Choosing the biaxial strain in its plane that gives ScInTe2S (single layer) a target film height

Problem: at which biaxial strain in its plane does the film height of ScInTe2S (single layer) reach 6.574 Å, within 0.010 Å? We answer this with LAK calculations in VASP. Calculations are available only at the following settings: -2, -1, 0, +1 and +2 %.

We begin at -1 % and obtain 6.688 Å. This is too high. With one point we cannot tell which way to go, so a second run is made at +1 %. It gives 6.579 Å. With this result inside the tolerance, the search ends after two runs.